The question is which of 11 crystals that contain germanium has a minimum direct gap of 2.9 eV, within 0.1 eV. I calculate the minimum direct gap with LAK in VASP, one candidate at a time. I relaxed the crystal structures beforehand with PBE, a different method from the one behind these values.

I start from the known mean atomic mass of the candidates, listed here.

| candidate | structure | mean atomic mass (u) |
|---|---|---|
| ZrGeO4 | I4_1/a | 38 |
| CaGaGeH | P3m1 | 46 |
| Si2GeN4 | P2_1/m | 26 |
| Mg4GeSnO8 | P3m1 | 30 |
| Si3Ge3N8 | P-6 | 30 |
| SiGe | Imm2 | 50 |
| Ge3Pb2C5 | C2 | 69 |
| HfAl2GeO6 | P4/mmm | 40 |
| SiGeSnO6 | P2 | 35 |
| Ge6Te3Se2S | C2/m | 84 |
| Ge2N2O | Cmc2_1 | 38 |

Among crystals that contain germanium, a higher mean atomic mass mostly goes with a smaller minimum direct gap, according to earlier results. That guides which candidate I try. For CaGaGeH, the first candidate, the minimum direct gap comes out at 1.5 eV. The result falls short, so a crystal with a lower mean atomic mass comes next. For Mg4GeSnO8 (30 u) I get 3.3 eV. From the last two results, a straight line gives about 34 u for the mean atomic mass. I take SiGeSnO6 (35 u), the nearest candidate left, and get 3.4 eV. Against the rule of thumb, SiGeSnO6 takes me further from the target. Clearly more than the mean atomic mass matters. Since the result lies above the target, I pick HfAl2GeO6, whose mean atomic mass is higher at 40 u. It gives 2.9 eV. It falls within the tolerance, so this crystal is the one, found after four runs.